### Pressure needed for a given lattice parameter a of SnS2 (CdI2 type)

Which pressure gives SnS2 (CdI2 type) a lattice parameter a of 3.668 Å, within 0.001 Å? Runs with PBE+D3(BJ) in Quantum ESPRESSO 7.5 are used to find it. Runs are available only at 0, 0.5, 1 and 1.5 GPa.

The search starts at 1.5 GPa. The result is 3.649 Å.
The last result was too low. The next setting was chosen on the side indicated by a known effect. That effect is that pressure usually shortens the lattice parameters. With 1 GPa, the value is 3.655 Å.
A linear estimate from the last two runs puts the target near −0.08 GPa. The closest setting is 0 GPa, which gives 3.668 Å.
The target of 3.668 Å is reached within the tolerance. The search ends here after three runs.